Control of in-plane stress in NaZnF3 (Pnma) by biaxial strain in the (001) plane

The task is to find the biaxial strain in the (001) plane at which NaZnF3 (Pnma) has an in-plane stress of 1.93 GPa, to within 0.40 GPa. Calculations with PBEsol, run in GPAW, are used for this. Only the settings -3, -1.5, +1.5 and +3 % can be computed.

Starting at +3 %, the calculation gives 3.47 GPa. Result so far: too high. Physical basis for the next step: more stretching needs more tensile stress. Next setting: -1.5 %, giving -2.00 GPa. A straight line through the last two runs reaches the target at about +1.7 %. The nearest available setting is +1.5 %, which gives 1.84 GPa. The target is reached within the tolerance after three runs, and the search ends here.